Using UPET with PET-OMat-S, we calculate the longitudinal speed of sound of one candidate at a time until one of the 12 crystals of four elements comes within 0.20 km/s of 4.10 km/s.

The table below lists the mean atomic mass of each candidate, which is already known.

```
candidate	structure	mean atomic mass (u)
NaVSO2	P4/mmm	27.60
Ta2WMoP4	P3m1	95.70
AlGa6As4P3	R3m	59.85
ScBBi2O6	R3	56.97
MgSnSbP	I2_12_12_1	73.94
Ta3Nb3C2N4	Pmm2	75.13
ZnHgTeSe	P3m1	118.14
Ag4Bi4Se7S	R3m	115.77
Nb3WMo2C3	P3m1	76.72
Al2GaAsN2	P3m1	37.77
Mg4TeSe2S	Pm	51.85
Ti2VCr2N5	Cm	32.07
```

Earlier results for crystals of four elements show that those with a higher mean atomic mass mostly have a lower longitudinal speed of sound. We use this to guide the choice. We start with Mg4TeSe2S. Its longitudinal speed of sound is 4.53 km/s. Too high. We therefore choose ScBBi2O6, with a higher mean atomic mass of 56.97 u, and obtain 4.06 km/s. This result agrees with 4.10 km/s within the tolerance, and the search ends with this crystal after two runs.